Calculations with PBEsol in VASP are used to find the strain along [010] under uniaxial stress at which the mean nearest-neighbour distance of Al3InN4 (Cm) equals 1.9093 Å within 0.0008 Å. The choice is limited to -3, -1.5, 0, +1.5 and +3 %, since calculations are possible at these settings and at no others.

First, +1.5 %: the run gives 1.9248 Å. It is known that stretching a crystal usually moves its atoms apart. Because the current value is too high, the next run used 0 % and obtained 1.9202 Å. Drawing a straight line through the last two results puts the target near −3.6 %. The run at −3 %, the nearest setting, gives 1.9096 Å. This is within the tolerance. The search is complete after three runs.